At what biaxial strain in the (001) plane does BaSrTi2O6 (P4mm) have a minimum direct gap of 2.54 eV, to within 0.02 eV? I find out with calculations in VASP, using r2SCAN. I can only run calculations at the following settings: -0.8, 0, +0.8 and +1.6 %.

At 0 % the result is 2.59 eV. That is too high, and one run does not show which way to go, so I make a second run at +0.8 %. It gives 2.48 eV. No available setting meets the target. The neighbouring settings 0 % and +0.8 % give results on either side of 2.54 eV, and neither is close enough. I report 0 % as the closest, with 2.59 eV, and estimate by linear interpolation that the target would be reached at about +0.36 %.